The question is at what strain along [110] under uniaxial stress the density of Fe2CoNi (I-4m2) equals 8.500 g/cm³, give or take 0.006 g/cm³. Each run is a PET-OMat-S calculation in UPET. Calculations can be done at -2.4, -1.2, 0, +1.2 and +2.4 % and at no other setting.

Run one is at 0 % and yields 8.431 g/cm³. So far the result is too low. We know that stretching a crystal usually lowers its density. That points to -2.4 %, which gives 8.499 g/cm³. That matches 8.500 g/cm³ within the tolerance, so no more runs are needed.